The target for AlGa3O6 (R3) is a volume per atom of 9.48 Å³, within 0.01 Å³. The setting to find is the strain along [1-100] under uniaxial stress, and PBEsol calculations in VASP are used for it. The available settings are -2.4, -1.2, 0, +1.2 and +2.4 %, and no others.

The first run, at 0 %, gives 9.43 Å³. We are too low at the moment. Since stretching a crystal usually gives it more volume, +2.4 % is the sensible next step. It comes out at 9.52 Å³.

The last two runs, joined by a straight line, point to about +1.3 %. So the next run is at +1.2 %, the nearest setting available, and it gives 9.48 Å³. Close enough to the target of 9.48 Å³. The search ends after three runs.